Tuning the density of ZnCdSn2O6 (R3) by varying the biaxial strain in the (0001) plane

At which biaxial strain in the (0001) plane does the density of ZnCdSn2O6 (R3) reach 6.83 g/cm³, within 0.01 g/cm³? Answered by PBE calculations in VASP 6.6.1. Runs are possible only at -2.4, -1.6, -0.8 and 0 %.

The first setting, -1.6 %, gives 6.78 g/cm³. Stretching a crystal usually lowers its density. With the value too low, this points to -2.4 %, which gives 6.84 g/cm³. This meets the target: -2.4 %, with 6.84 g/cm³, after two runs. By interpolation between runs, 6.83 g/cm³ itself lies at about -2.267 %.